Crystals that contain chlorine: locating a crystal by its maximum atomic spin moment

Calculations with PBE in CP2K, done one candidate at a time, were used to find which of 10 crystals that contain chlorine has a maximum atomic spin moment of 1.61 μB, within 0.20 μB. Each candidate already has a calculated density of states near the Fermi level from earlier work. These are the values:

| candidate | structure | DOS within 0.2 eV of the Fermi level (states/eV per atom) |
|---|---|---|
| K2MnAuCl6 | P-3m1 | 0.47 |
| Rb2MnAuCl6 | P-3m1 | 0.48 |
| K2MoBr3Cl3 | R3m | 0.62 |
| Cs2MnAuCl6 | P-3m1 | 0.52 |
| CsCuCl3 | P6_3/mmc | 0.79 |
| CuClF | half-Heusler | 1.41 |
| K2RuBr3Cl3 | R3m | 0.64 |
| CsCoCl3 | P6_3/mmc | 0.70 |
| Rb2MoCl6 | Fm-3m | 0.69 |
| KMoAsCl2 | P-6m2 | 0.19 |

Previous results for crystals that contain chlorine say that a higher density of states near the Fermi level mostly means a smaller maximum atomic spin moment, at least within this group. The search relies on that.

The first run, for CuClF, gives 0.56 μB.

Too low, so next a crystal with a lower density of states near the Fermi level: CsCuCl3 (0.79 states/eV per atom), which gives 0.55 μB.

For CsCuCl3 the value moved away from the target. The tendency with density of states near the Fermi level does not hold here. Since the value is too low, a lower density of states near the Fermi level is needed. K2MoBr3Cl3, with 0.62 states/eV per atom, gives 1.96 μB.

Fitting a line through the last two results gives a density of states near the Fermi level of roughly 0.66 states/eV per atom. Of the remaining crystals, K2RuBr3Cl3 comes closest with 0.64 states/eV per atom, and gives 1.44 μB.

This crystal meets the target within the tolerance. Total: four runs.